The question to be answered is at which strain along [100] under uniaxial stress the volume per atom of Al5GaAs6 (Cm) reaches 22.884 Å³, within 0.020 Å³. It is answered by calculations with PET-OMAD-S in UPET 0.3.1. Only a limited set of settings is available for the calculations, namely -2, -1, 0, +1 and +2 %.

A starting value of 23.083 Å³ is obtained at +2 %.
The next setting is fixed by the observation that stretching a crystal usually gives it more volume. As the present value is too high, the run is made at +1 %. It gives 22.976 Å³.
The linear estimate from the last two runs is about +0.1 %. Since 0 % is the nearest available setting, it is chosen, and it gives 22.873 Å³.
The result agrees with the target within the tolerance, so the search is stopped after three runs.